There are 15 films with (11-20) faces to choose from. We want one whose ionisation energy is 3.71 eV, to within 0.10 eV. The ionisation energy is calculated for each candidate in turn, with Quantum ESPRESSO at the PBEsol level. All calculations start from structures relaxed with PBE. The band gap of every candidate is already known from earlier calculations. Here they are.

| candidate | crystal structure | film | band gap (eV) |
|---|---|---|---|
| Pb2SeS(11-20) | R-3m | 4.3 Å | 1.66 |
| Sr2SO(11-20) | R-3m | 7.9 Å | 2.24 |
| BeTe(11-20) | wurtzite | 8.0 Å | 2.36 |
| ZrSiC2(11-20) | R3m | 9.9 Å | 0.75 |
| SrSnSe2(11-20) | R-3m | 8.8 Å | 1.53 |
| YAlO3(11-20) | R-3c | 10.6 Å | 3.98 |
| Al2CS(11-20) | R3m | 10.4 Å | 0.89 |
| AlBN2(11-20) | P3m1 | 7.1 Å | 2.10 |
| BaSrO2(11-20) | R-3m | 9.6 Å | 1.51 |
| BaSrF4(11-20) | R-3m | 4.3 Å | 5.82 |
| CdHgTeSe(11-20) | R3m | 9.1 Å | 0.91 |
| AlBAs2(11-20) | – | 9 Å, As at the surface | 0.39 |
| GaAlN2(11-20) | P3m1 | 9.5 Å | 2.21 |
| Sr4N2ClF(11-20) | – | 8 Å, Cl at the surface | 0.77 |
| ZnCdTe2(11-20) | P3m1 | 9.0 Å | 1.67 |

Earlier results for films with (11-20) faces show a trend. Those with a larger band gap mostly have a higher ionisation energy. We use this to guide the choice.

First up is Al2CS(11-20), with an ionisation energy of 4.82 eV. Too high. We move to a smaller band gap and try ZrSiC2(11-20) (0.75 eV). The result is 3.66 eV. This is the crystal the search was after. It took two runs to find it.